This section follows a search for the share of Zn replaced by Mg that brings the effective electron mass of Zn8TeSeS6 (Cm) to 0.160 mₑ, with a tolerance of 0.004 mₑ, based on PBEsol runs in VASP. Runs are available at 0, 25, 62.5, 87.5 and 100 % and at no other settings, which means the setting in question can only be one of these.

A first calculation at 100 % yields 0.236 mₑ. With the first run placed at an extreme setting and its result too high, the remaining choices all lay on one side of it. The search therefore continued with 87.5 %, and the result there was 0.234 mₑ. The result moved toward the target without reaching it, so the search goes on to 62.5 %, where the value is 0.202 mₑ. Drawing a straight line through the two most recent points puts the target at roughly 30 %, and the run at 25 %, the nearest available setting, yields 0.160 mₑ. This lies within the tolerance, so the search ends here after four runs.